# Adjusting the pressure to obtain a target volume per atom for Al2B3P2N3 (Cm)

The aim was to find the pressure at which the volume per atom of Al2B3P2N3 (Cm) reached 9.73 Å³ within 0.07 Å³. This was determined from SevenNet-0 calculations in SevenNet. The grid of settings comprised 0, 5, 10 and 15 GPa only.

A first calculation was made at 0 GPa and gave 9.87 Å³.

Because pressure lowers the volume per atom, and the result up to that point was too high, 5 GPa was chosen next. It gave 9.53 Å³.

Although the target of 9.73 Å³ fell between the results of the adjacent settings 0 GPa and 5 GPa, neither was within the tolerance. The nearest result was 9.87 Å³, obtained with 0 GPa. Interpolating linearly gave an estimate of about 2.1 GPa for the target.